We want to find the biaxial strain in the (11-20) plane at which Ti2Al3C4 (P6_3/mmc) has a mean nearest-neighbour distance of 2.0411 Å, give or take 0.0005 Å. The runs use PBE in VASP 6.6.1. Only the following settings are available for runs: -0.5, 0, +0.5 and +1 %.

We start at 0 % and get 2.0474 Å. We know that stretching a crystal usually moves its atoms apart. With the current value too high, the workflow steps to −0.5 % and obtains 2.0410 Å.

The result falls within the tolerance, which completes the search. For exactly 2.0411 Å, interpolation between the runs gives a setting of roughly −0.492 %.